For GaP (zinc blende), the biaxial strain in the (001) plane is varied until the minimum direct gap is 1.593 eV within 0.020 eV. Each run is an LDA calculation in CP2K. The settings open to us are limited to -1, 0, +1 and +2 %.

Run one is at 0 % and gives 1.752 eV.

That is too high, and one run does not show which way to go, so a second run is made at +2 %. It gives 1.427 eV.

Drawing a straight line through the last two results puts the target near +1.0 %. Next run at +1 %, the nearest available, gives 1.587 eV.

Target reached within the tolerance after three runs, so no further runs are needed.